Here the question is which crystal among 14 films that contain bromine reaches an ionisation energy of 6.214 eV, within 0.060 eV. We calculate the ionisation energy candidate by candidate with PBE in the unnamed code.

From earlier calculations we know the mean nearest-neighbour distance of each candidate, and these values are collected in the table that follows.

```
candidate,crystal structure,film,mean nearest-neighbour distance (Å)
Cs4PBr(11-20),R-3m,6.2 Å,3.41
CsKPtBr3Cl3(11-20),R3m,15.0 Å,2.65
LiBr(001),rock salt,16.5 Å,2.68
Cd3Br2F4(111),–,"10 Å, Br at the surface",2.46
BiSb2I2Br(100),P2_1,8.7 Å,2.84
CaBr2(001),rutile,6.6 Å,2.81
Ca3Sn2Br10(001),–,"11 Å, Sn at the surface",2.84
Cs5Br2Cl3(110),–,"14 Å, Br at the surface",3.52
Li3AgBrCl3(100),I4mm,10.3 Å,2.47
Sr2Ca3Br10(001),–,"11 Å, Sr at the surface",2.92
CsAuBr3(100),I4/mmm,7.9 Å,2.74
Cs2BrCl(10-10),R-3m,4.4 Å,3.29
Ca3Pb2Br10(001),–,"11 Å, Pb at the surface",2.87
KBrO3(11-20),R3m,18.1 Å,1.91
```

Among films that contain bromine, earlier results show that the ionisation energy is mostly lower when the mean nearest-neighbour distance is larger, which gives us a sensible order in which to test the candidates. The first candidate is CsAuBr3(100), and the calculation gives 6.379 eV. Because the value is above the target, we look for a larger mean nearest-neighbour distance and take CaBr2(001) (2.81 Å). Its result is 6.242 eV. This matches the target of 6.214 eV, so the search stops after two runs.